Searching crystals that contain indium for a chosen refractive index

Using PBEsol in the unnamed plane-wave code, we calculate the refractive index of 12 crystals that contain indium one at a time until one reaches 2.7, within 0.1. From earlier calculations, each candidate has the following band gap:

| candidate | band gap (eV) |
|---|---|
| Y2ScInF12 (I-42m) | 5.50 |
| YAlInN3 (P3m1) | 1.52 |
| Y2InN3 (P-3m1) | 1.24 |
| InAlN2 (C2/m) | 1.46 |
| ScInO3 (R3c) | 2.85 |
| LiInSe2 (I-42d) | 1.60 |
| Sc3AlInN5 (R3m) | 0.84 |
| CsInS2 (I4/mcm) | 2.12 |
| Al2Ga3InN6 (P31m) | 2.07 |
| Al3InN4 (Cm) | 2.21 |
| Y2InCu3O6 (C2/m) | 1.90 |
| Sc2AlIn2N5 (C2/m) | 1.51 |

The choice follows a trend seen in earlier results for crystals that contain indium. Those with a larger band gap mostly have a lower refractive index. We begin the search with ScInO3 and obtain 2.2. Too low. A smaller band gap should help, so we try LiInSe2 (1.60 eV) and get 2.5. The result falls short, so we pick Y2InN3, whose band gap is smaller at 1.24 eV. We obtain 3.0. Linear estimate: a band gap of about 1.46 eV. Among the remaining crystals, InAlN2 (1.46 eV) comes nearest, and its result is 2.7. The result lies within the tolerance of the target, which makes this the crystal we seek.